**Volume per atom of Al3AsP2 (C222) as a function of biaxial strain in the (001) plane**

We look for the biaxial strain in the (001) plane that brings the volume per atom of Al3AsP2 (C222) to 21.874 Å³. A deviation of 0.020 Å³ is allowed. The method is GFN1-xTB, in tblite. We can run the calculation at 0, +0.8, +1.6 and +2.4 % only.

The calculation at 0 % comes first. It gives 21.437 Å³. The current value is too low. Physics tells us that stretching a crystal usually gives it more volume. This points to +1.6 %, which gives 21.740 Å³.

From the last two runs, a straight line puts the target at about +2.31 %. The nearest setting is +2.4 %. There we get 21.879 Å³. This meets the target 21.874 Å³. No further runs are needed.